## Adjusting the biaxial strain in the (001) plane to set the effective hole mass of Mo4Se3S5 (Pm)

For Mo4Se3S5 (Pm), we searched for the biaxial strain in the (001) plane yielding an effective hole mass of 0.72 mₑ within 0.01 mₑ, with each run calculated at the PBE+D3(BJ) level in GPAW. Runs can be carried out only at -1.6, -0.8, 0, +0.8 and +1.6 %, with no intermediate settings.

We began at 0 %, which yields 0.81 mₑ. This exceeds the target, so a second run at +1.6 % was needed to see which way to proceed, and it gives 0.72 mₑ. Since this is within the tolerance, the search is complete after two runs.